**Biaxial strain in the (010) plane required for a given mean nearest-neighbour distance of Si3Ge3N8 (Pm)**

Calculations with PBEsol in VASP 6.6.1 are used to find the biaxial strain in the (010) plane that brings the mean nearest-neighbour distance of Si3Ge3N8 (Pm) to 1.7803 Å within 0.0010 Å. Calculations are available only at the following settings: -0.8, 0, +0.8 and +1.6 %.

The search begins at 0 %, which gives 1.7697 Å. The value so far is too low. Since stretching a crystal usually moves its atoms apart, the next run uses +0.8 %, which gives 1.7771 Å. The previous step moved toward the target without reaching it. A run further on, at +1.6 %, yields 1.7837 Å. The target of 1.7803 Å lies between the results for the neighbouring settings +0.8 % and +1.6 %, but neither result is within the tolerance. The closest is +0.8 %, with 1.7771 Å. A straight line between the two results reaches the target at about +1.19 %.